Which of 10 crystals that contain tungsten has a minimum direct gap of 1.912 eV, within 0.020 eV? We compute the minimum direct gap one candidate at a time with GLLB-SC in GPAW. Structures were relaxed beforehand with r2SCAN+D3(BJ).

The known mean atomic mass of each candidate:

\begin{tabular}{lr}
\hline
candidate & mean atomic mass (u) \\
\hline
W3SeS5 (Cm) & 87.9 \\
WMo3Se6S2 (Cm) & 84.1 \\
WMoTe2Se2 (P-6m2) & 115.5 \\
W3MoTe2S6 (Pm) & 91.3 \\
W2SeS3 (P2\_1/m) & 90.5 \\
WMoSe4 (Pmmn) & 99.3 \\
W2SeS3 (Pmm2) & 90.5 \\
W2MoSeS5 (Cm) & 78.1 \\
WTeSe (P6\_3mc) & 130.1 \\
W2TeS3 (C2/m) & 98.6 \\
\hline
\end{tabular}

Earlier results for crystals that contain tungsten show that those with a higher mean atomic mass mostly have a smaller minimum direct gap, which guides the choice.

First up is W2TeS3: 1.667 eV. Too low. Next is W2SeS3 (P2_1/m), with the lower mean atomic mass of 90.5 u, giving 1.905 eV. The result is within tolerance, so this is the crystal sought, and the search ends after two runs.